### Finding the pressure that gives Sn2TeS (P4/mmm) the wanted maximum zone-centre phonon frequency without LO shift

Question: which pressure brings the maximum zone-centre phonon frequency without LO shift of Sn2TeS (P4/mmm) to 110.35 cm⁻¹, within 0.80 cm⁻¹? We use MACE-MPA-0 calculations in MACE to find out. The available settings are 0, 0.5, 1 and 2 GPa. No other values can be used.

At 0.5 GPa, the first run gives 114.31 cm⁻¹. Too high. With only one run, the direction is unknown. So we try 2 GPa next and get 125.65 cm⁻¹. A straight line through the last two points crosses the target near −0.02 GPa. The closest setting we can run is 0 GPa. It gives 110.11 cm⁻¹. This is close enough to 110.35 cm⁻¹. We stop after three runs.

All runs are collected in the following table, in the order in which they were made.

```
pressure (GPa)  max. phonon at Γ, no LO shift (cm⁻¹)
0.5                                           114.31
2                                             125.65
0                                             110.11
```